### Finding the thickness of a film with (11-20) faces at which CoPdO2 (R-3m) reaches a set mean nearest-neighbour distance

Task: set the thickness of a film with (11-20) faces so that the mean nearest-neighbour distance of CoPdO2 (R-3m) is 1.879 Å, within 0.002 Å. Method: PBEsol. Program: Quantum ESPRESSO. Calculations can be done at 4.2, 5.6, 7 and 8.4 Å and at no other setting.

Start at 5.6 Å. The run gives 1.871 Å. This is too low. The direction is not yet known, so a second run is made at 7 Å. It gives 1.879 Å. This is within the tolerance. The search ends.